## A search through crystals that contain germanium for a wanted value of band gap

Among 11 crystals that contain germanium, one with a band gap of 0.482 eV, within 0.100 eV, is to be found. Candidates are calculated one by one with revTPSS in VASP 6.6.1. The table below lists the volume per atom for each candidate, taken from earlier calculations.

| candidate | volume per atom (Å³) |
|---|---|
| SiGe (P6_3mc) | 21.502 |
| Ti2MoSi4Ge2 (C222) | 13.951 |
| ZrNiGe2 (Pmc2_1) | 15.761 |
| GePb (zinc blende) | 32.346 |
| Ti2Pt2SiGe (P-4m2) | 17.011 |
| SiGe (zinc blende) | 21.538 |
| SiGe (NiAs type) | 17.567 |
| Mg4Si2GeSnN8 (P1) | 11.850 |
| LaAl2Ge2 (P-3m1) | 22.174 |
| HfGeO4 (P-42_1m) | 11.109 |
| ZrHfGe2O8 (I-4) | 10.553 |

Among crystals that contain germanium, a larger volume per atom mostly goes with a smaller band gap, according to earlier results. This helps us choose the next candidate. Our first choice is HfGeO4, which gives 2.477 eV. We are above the target, so we move to SiGe (P6_3mc), with a larger volume per atom of 21.502 Å³. Its result is 0.482 eV. The result fits the target of 0.482 eV, so this is the crystal we wanted. In all, the search took two runs.